At which biaxial strain in the (11-20) plane does the volume per atom of TaNbC2 (P-6m2) reach 11.213 Å³, within 0.040 Å³? We answer this with PBE calculations in GPAW 26.7.0. Keep in mind that runs can be done at -2.4, -1.2, 0, +1.2 and +2.4 % and nowhere in between.

A first run at +1.2 % gives 11.790 Å³. The current value is too high. Since stretching a crystal usually gives it more volume, we choose -1.2 %, and the result is 11.403 Å³. Draw a straight line through the last two results: it hits the target near -2.4 %. The nearest setting we can use is -2.4 %, and it gives 11.219 Å³. This is within the tolerance, so the search stops here.